# Finding a crystal with the wanted degree of spin polarisation near the Fermi level among crystals that contain platinum

Among 10 crystals that contain platinum, we look for one with a degree of spin polarisation near the Fermi level of 70 %, to within 2 %. Each candidate is calculated in turn, with RPBE in GPAW. The structures used here had already been relaxed with PBE. The mean atomic mass is already known for every candidate, as listed below.

```
candidate	structure	mean atomic mass (u)
MnFePt2	I-4m2	125
Fe5Ni3Pt2	R-3m	85
CoCu2Pt	Cmmm	95
Fe2Co3Pt3	P-4m2	109
Fe5Co3Pt2	R-3m	85
MnCoPd3Pt3	P-4m2	127
Fe2PtRu	P4/mmm	102
Fe4Co3Pt	P4/mmm	74
Fe4PdPt3	Cmmm	114
Fe2NiPt3	P2/m	126
```

We can use a trend from earlier results. For crystals that contain platinum, the degree of spin polarisation near the Fermi level is mostly lower where the mean atomic mass is higher. First up is Fe5Ni3Pt2, with a degree of spin polarisation near the Fermi level of 77 %. Since the result is above the target, we pick CoCu2Pt, with a higher mean atomic mass of 95 u. Result: 70 %. This crystal meets the target, and we stop after two runs.